This search goes through 9 crystals of space group Cm that contain oxygen to find one with an effective hole mass of 1.332 mₑ within 0.070 mₑ. Candidates are calculated one by one using PBE in VASP. For each candidate, the band gap is known from previous calculations:

```
candidate   band gap (eV)
NbVO5                 1.7
Ta2O5                 3.0
Zn5CdO6               0.4
Lu4S5O                1.8
CsLaZrHfO6            3.1
NaZr2HO5              2.9
Zr4SN4O               2.0
Hf4SN4O               3.0
ZnSnBi2O6             1.7
```

Among crystals of space group Cm that contain oxygen, a larger band gap mostly goes with a larger effective hole mass, according to earlier results. That helps us decide which candidate to try. The first candidate is Ta2O5, and its effective hole mass comes out as 2.289 mₑ. We are above the target. The next crystal, Lu4S5O, has a smaller band gap (1.8 eV) and gives 0.490 mₑ. Since the result is too low, the next candidate should have a larger band gap. We take NaZr2HO5 (2.9 eV) and get 1.695 mₑ. The value is above the target, so we go to a smaller band gap. Zr4SN4O, with 2.0 eV, gives 0.784 mₑ. After four runs, the search ends without a match. Going by the results so far and the rule we used to choose candidates, the crystal we want should have a band gap between 2.0 eV and 2.9 eV, but none of the untried candidates falls in that range. The closest result was the one for NaZr2HO5, at 1.695 mₑ.